### Ga2O3 (R-3c): strain along [0001] under uniaxial stress required for a target mean nearest-neighbour distance

Aim: find the strain along [0001] under uniaxial stress at which Ga2O3 (R-3c) has a mean nearest-neighbour distance of 1.9572 Å, within 0.0004 Å. Calculations with PBE in VASP. Available settings for the runs: -1.2, 0, +1.2 and +2.4 %. No other values can be run.

Run 1, at 0 %, gives 1.9546 Å. Value too low at this point. Because stretching a crystal usually moves its atoms apart, the correction points toward +2.4 %. Run at +2.4 %: 1.9601 Å. From a linear estimate through the last two points, the target lies at about +1.1 %. The nearest setting available is +1.2 %, which gives 1.9573 Å. The target was 1.9572 Å, and this result is within tolerance. Done.